# Tuning the mean nearest-neighbour distance of In6SbAs2P3 (P-4m2) by shear strain between [100] and [001]

To find the shear strain between [100] and [001] giving In6SbAs2P3 (P-4m2) a mean nearest-neighbour distance of 2.595 Å (tolerance 0.001 Å), a series of PBEsol calculations was run in VASP. Settings other than 0, +1.5, +3 and +4.5 % cannot be run.

The first run, at 0 %, gives 2.599 Å. Because the first run was made at an end setting and gave a value above the target, the search can continue on one side only. The next run uses +1.5 % and gives 2.595 Å. The result is within the tolerance, so no further runs are needed. Total: two runs.